This search targets a lattice parameter b of 3.198 Å, within 0.020 Å, for TiPt3Si3Ge (Pm). The variable is the share of Pt replaced by Pd, and PBEsol calculations in VASP supply each value. We restrict the runs to 0, 33.3, 66.7 and 100 %, and no intermediate settings are computed.

The search starts at 33.3 %, where the result is 3.557 Å.

The value lies above the target. One run alone does not reveal the direction, so we try 66.7 % next and obtain 3.200 Å. This is within the tolerance of the target value, so the search ends.